Which of the crystals that contain yttrium reaches the wanted Drude plasma energy?

This page follows a search among 14 crystals that contain yttrium for a Drude plasma energy of 2.17 eV, within 0.20 eV. Each candidate gets its own PBEsol calculation in VASP.

Previous calculations supply the Fermi velocity for all candidates. We list them here.

| candidate | structure | mean Fermi velocity (×10⁵ m/s) |
|---|---|---|
| YTl3 | Cu3Au type | 7.340 |
| YIn3 | Cu3Au type | 7.249 |
| YHfN2 | R-3m | 8.999 |
| YAg2 | I4/mmm | 5.721 |
| YNiC2 | Amm2 | 3.561 |
| YPt3 | Cu3Au type | 4.060 |
| LiY2Al | Heusler | 2.326 |
| YB2 | P6/mmm | 6.008 |
| YSi | Cmcm | 4.295 |
| YC2 | I4/mmm | 9.449 |
| YBi | rock salt | 7.467 |
| YZrN2 | R-3m | 8.375 |
| YAu | CsCl type | 6.100 |
| YTe | WC type | 2.726 |

The choice of candidates follows earlier results for crystals that contain yttrium, in which those with a higher Fermi velocity mostly show a higher Drude plasma energy.

Our first calculation, for YTl3, yields 6.40 eV.

The result is too high. Next comes LiY2Al, whose Fermi velocity is lower at 2.326 ×10⁵ m/s, and it yields 2.22 eV.

This crystal meets the target of 2.17 eV, so the search ends after two runs.